### Screening films that contain manganese for a wanted maximum atomic spin moment

We want to find, among 11 films that contain manganese, one with a maximum atomic spin moment of 3.150 μB (within 0.070 μB). Each candidate is calculated in turn using PBEsol in GPAW. The mean nearest-neighbour distance values below come from earlier calculations, one for each candidate.

| candidate | crystal structure | film | mean nearest-neighbour distance (Å) |
|---|---|---|---|
| Mn3Sn2Te5(110) | – | 10 Å, Sn at the surface | 2.77 |
| LiMnAs(100) | P4/nmm | 7.6 Å | 2.40 |
| MnCdTe2(11-20) | P-3m1 | 6.2 Å | 2.72 |
| Mn2Ga5(100) | P4/mbm | 13.0 Å | 2.56 |
| MnMo(010) | Cmmm | 12.7 Å | 2.54 |
| MnAs(100) | Pnma | 10.8 Å | 2.39 |
| MnCo2Si(110) | Heusler | 7.9 Å | 2.36 |
| MnAlFe2(110) | Heusler | 7.9 Å | 2.39 |
| Mn3Zn2Te5(110) | – | 10 Å, Zn at the surface | 2.76 |
| Mn2CuSn(100) | Ama2 | 6.4 Å | 2.59 |
| Mn2Co2SiGe(11-20) | P-6m2 | 7.9 Å | 2.36 |

Earlier results for films that contain manganese suggest that a larger mean nearest-neighbour distance usually goes with a larger maximum atomic spin moment, and we use that to guide the choice.

For the first calculation I took MnMo(010). The result is 2.047 μB. The value is below the target. A crystal with a larger mean nearest-neighbour distance is needed, so I took Mn3Sn2Te5(110) (mean nearest-neighbour distance of 2.77 Å), and it gives 3.652 μB. A straight line through the last two results puts the target at a mean nearest-neighbour distance of about 2.70 Å. Of the remaining candidates, MnCdTe2(11-20) is closest, at 2.72 Å, and it gives 4.119 μB. The result for MnCdTe2(11-20) moved away from the target, against the rule of thumb, so the mean nearest-neighbour distance is not the only thing that matters here. Since the result is too high, I moved to a crystal with a smaller mean nearest-neighbour distance, namely Mn2Ga5(100) (2.56 Å), which gives 2.682 μB. A linear estimate based on the last two results points to a mean nearest-neighbour distance of around 2.61 Å. I took Mn2CuSn(100), whose mean nearest-neighbour distance of 2.59 Å is closest, and got 3.165 μB. That is within tolerance, so this crystal is the answer to the search.